Using PBEsol in ABINIT, we searched for the biaxial strain in the (010) plane that brings the band gap of In4AsP3 (Cm) to 0.20 eV, with a tolerance of 0.01 eV. The set of settings we were able to run comprises -1, -0.5, 0 and +0.5 % and nothing else.

At 0 %, the first calculation returned 0.27 eV. Since the value was above the target and one run alone gave no indication of direction, we tried −1 % next and obtained 0.32 eV. Because the last step had led the wrong way, we reversed direction and ran at +0.5 %, obtaining 0.20 eV. That is close enough to the target of 0.20 eV, and no further runs were needed.